The question is which of 12 crystals that contain tungsten has a mean nearest-neighbour distance of 2.0347 Å, within 0.0060 Å. The mean nearest-neighbour distance is calculated with PET-MAD-S 1.6+D3(BJ) in UPET, one candidate at a time.

For all candidates, the mean atomic mass is known in advance:

| candidate | structure | mean atomic mass (u) |
|---|---|---|
| W2Se3S | P2/m | 106.1 |
| W4Se5S3 | P3m1 | 102.2 |
| W2Se3S | P3m1 | 106.1 |
| W2Mo2Se7S | P3m1 | 95.4 |
| W4SeS7 | P3m1 | 86.6 |
| WSeS | P3m1 | 98.3 |
| WMoO4 | P-3m1 | 57.3 |
| WMoSe3S | P2_1/m | 91.5 |
| WSe2 | P6_3/mmc | 113.9 |
| W4Te3Se5 | Cm | 126.1 |
| W4TeS7 | Cm | 90.6 |
| W3MoTe4Se4 | Pmm2 | 122.8 |

Since earlier results for crystals that contain tungsten mostly pair a higher mean atomic mass with a larger mean nearest-neighbour distance, the search is steered accordingly.

The calculation for WSe2, taken first, yields 2.5287 Å.

Since the result lies above the target, the next candidate should have a lower mean atomic mass. The choice is W4SeS7 (86.6 u), giving 2.4183 Å.

Since the result is too high, WMoO4 is taken next, with its lower mean atomic mass of 57.3 u. It gives 2.0333 Å.

The crystal sought is thus found, its value meeting the target of 2.0347 Å within the tolerance.